The aim is to find which of 11 crystals of space group R-3 has a lattice parameter a of 4.8805 Å, to within 0.0700 Å. The lattice parameter a is calculated for one candidate at a time with PBE+D3 in CP2K 2026.2.

Each candidate's mean atomic mass is available beforehand and is given in the table.

```
candidate  mean atomic mass (u)
AsHSe3                    62.57
AsHO3                     24.79
TeSO6                     31.96
ZnCdC2O6                  29.78
La2AlGaO6                 47.05
AgBiO3                    72.97
AsHS3                     34.42
LiBiO3                    52.78
Ga2InBiO6                 55.92
AsTe3H                    91.75
MgCdC2O6                  25.67
```

In earlier results for crystals of space group R-3, those with a higher mean atomic mass have mostly had a larger lattice parameter a. This trend, which holds for crystals of space group R-3, is used to guide the choice. The first candidate is AsHO3, with a lattice parameter a of 4.6715 Å. As the result is too low, the search moves to a higher mean atomic mass, choosing ZnCdC2O6 (29.78 u). This gives 4.8537 Å. With 4.8537 Å, ZnCdC2O6 meets the target of 4.8805 Å. This required two runs in all.